How the thickness of a film with (001) faces sets the work function of Mg (fcc)

At which thickness of a film with (001) faces does the work function of Mg (fcc) reach 3.503 eV, within 0.010 eV? We answer this with PBE calculations in GPAW. The calculations are limited to a fixed set of settings, namely 6.8, 11.3, 15.8 and 20.3 Å.

We start at 15.8 Å, which gives 3.622 eV.
The value is above the target. One run alone cannot tell us the direction, so we try 20.3 Å next and obtain 3.658 eV.
We went the wrong way, so the next run goes to 11.3 Å instead. It gives 3.501 eV.
The result falls within the tolerance, which completes the search in three runs.

The runs discussed so far are gathered below, listed in the sequence in which they were done.

| thickness (Å) | work function (eV) |
|---|---|
| 15.8 | 3.622 |
| 20.3 | 3.658 |
| 11.3 | 3.501 |